## Effect of share of N replaced by C on the lattice parameter a of ZrN (rock salt)

Goal: find the share of N replaced by C at which ZrN (rock salt) has a lattice parameter a of 4.600 Å, within 0.001 Å. We use PBE calculations in GPAW. Values are available at 0, 6.25, 12.5 and 25 %. Other settings have no entries.

The first run, at 25 %, gives 4.613 Å. The first result, from an end setting, was too high. Settings on one side are all that is left. We try 12.5 % next. The result is 4.600 Å. This matches the target of 4.600 Å within the tolerance. The search stops after two runs.